This section searches 16 crystals that contain vanadium for a formation energy of -2.79 eV/atom, within 0.10 eV/atom. Each candidate is calculated in turn with PBE in VASP.

For each candidate, the mean nearest-neighbour distance is already known from previous calculations. The table collects these values.

| candidate | mean nearest-neighbour distance (Å) |
|---|---|
| NbV2N3 (P-6m2) | 2.11 |
| ScVSiGe (P2_1) | 2.51 |
| HfTi2VSe8 (P2) | 2.45 |
| Ta3VC4 (C2/m) | 2.18 |
| ZrVCN (R3m) | 2.17 |
| Sr2TaVO6 (P4/mmm) | 2.15 |
| VCo4Mo (C2/m) | 2.51 |
| NaVP2S7 (C2) | 2.16 |
| V2Pd2Si3Ge (Pm) | 2.44 |
| VWSi4 (Amm2) | 2.56 |
| LaYV2O6 (P4/mmm) | 2.09 |
| Nb3VN4 (Pm-3m) | 2.18 |
| Li2VInO4 (P2/m) | 2.11 |
| V2S5 (Pmmn) | 2.14 |
| HfNb2VC4 (R3m) | 2.21 |
| Nb2VN3 (P-3m1) | 2.15 |

Within crystals that contain vanadium, the formation energy is mostly higher where the mean nearest-neighbour distance is larger. This rule from earlier results directs the search.

The search starts with NaVP2S7. The result is -0.53 eV/atom. The value is above the target. The next candidate should have a smaller mean nearest-neighbour distance. LaYV2O6 has 2.09 Å, and it gives -2.78 eV/atom. The target of -2.79 eV/atom is reached within the tolerance. This crystal is the answer, found after two runs.